Using PBE+D3(BJ) in SIESTA, the Debye temperature was calculated for one candidate at a time, to find which of 11 crystals of two elements reaches 278 K, within 30 K. Below, each candidate is listed with its volume per atom as found in earlier calculations.

```
candidate    structure  volume per atom (Å³)
MgTe       zinc blende                33.634
MgO          rock salt                 9.471
AlSb       zinc blende                29.481
AlAs       zinc blende                23.190
AlN        zinc blende                10.498
MgSe          wurtzite                26.421
LiBr       zinc blende                24.507
AlP        zinc blende                20.498
CdSe            P3_221                23.493
ZnSe          wurtzite                23.297
LiBr          wurtzite                24.528
```

Earlier data on crystals of two elements point the way here. Those with a larger volume per atom mostly show a lower Debye temperature.

Starting with MgTe, the calculated Debye temperature is 178 K.

The result lies below the target. We therefore moved to a smaller volume per atom and tried AlSb (29.481 Å³), which gives 288 K.

This crystal is the one we were looking for, so the search stops here.